Finding the share of Te replaced by S that gives GeSnSb4Te8 (Cm) a set mean nearest-neighbour distance

VASP calculations with rev-vdW-DF2 guide the search. The target is a mean nearest-neighbour distance of 2.661 Å for GeSnSb4Te8 (Cm), within 0.020 Å. We vary the share of Te replaced by S. We restrict the search to the settings we can compute, which are 0, 37.5, 50, 75 and 100 %.

At 75 % the calculation gives 2.706 Å. This is above the target. We do not yet know the direction, so a second run at 100 % follows. It yields 2.663 Å. This is close enough. We end the search here.